# Tuning the transverse strain of Al2CoCu (P4/mmm) by strain along [100] under uniaxial stress

The aim is to find the strain along [100] under uniaxial stress that brings the transverse strain of Al2CoCu (P4/mmm) to -0.334 %, to within 0.060 %. Calculations use SevenNet-0 in SevenNet. Only the settings -1.5, -0.75, +0.75 and +1.5 % are available for runs.

Starting at +1.5 %, the calculation yields -0.634 %.

Next comes -0.75 %, chosen because a crystal that is stretched in one direction usually shrinks across it and the value so far is too low. This run gives 0.326 %.

Linearly, the last two runs point to about +0.80 %. Running at +0.75 %, the nearest available, yields -0.320 %.

Since this falls within the tolerance, no further run is needed.